Which of 12 crystals of the Cu3Au type has a longitudinal speed of sound of 3.52 km/s, within 0.10 km/s? The longitudinal speed of sound is calculated with LDA in GPAW, one candidate at a time.

The table below lists the candidates together with their volume per atom, as obtained in earlier calculations.

| candidate | volume per atom (Å³) |
|---|---|
| ScPd3 | 14.9 |
| InPt3 | 15.5 |
| Ni3Sn | 12.0 |
| CuAu3 | 15.5 |
| InAg3 | 17.0 |
| VRh3 | 13.0 |
| Pd3Sn | 15.3 |
| LiAu3 | 15.6 |
| AlCo3 | 10.4 |
| TaHg3 | 18.9 |
| Au3Rh | 16.0 |
| NiW3 | 14.0 |

Earlier results for crystals of the Cu3Au type show that a larger volume per atom mostly goes with a lower longitudinal speed of sound. This is used to guide the choice of candidates.

1. The first crystal calculated is Pd3Sn, with a longitudinal speed of sound of 4.93 km/s.
2. As the value lies above the target, TaHg3 is selected, having a larger volume per atom of 18.9 Å³. It gives 3.53 km/s.

This is the crystal that was sought, and the search ends after two runs.